## Finding the biaxial strain in the (11-20) plane at which Ti2SiN (R-3m) reached a chosen density

In this example we wanted to know at which biaxial strain in the (11-20) plane the density of Ti2SiN (R-3m) reached 4.522 g/cm³, within 0.006 g/cm³. We answered this with r2SCAN calculations in VASP 6.6.1. We could only run calculations at 0, +0.75, +1.5 and +2.25 %, so we limited the search to these settings.

We began with a run at 0 %, which gave 4.557 g/cm³. At this point the value was too high. We knew that stretching a crystal usually lowers its density, so we chose +0.75 % as the next setting, on the side that this pointed to. It gave 4.520 g/cm³. That was close enough, and the search ended here.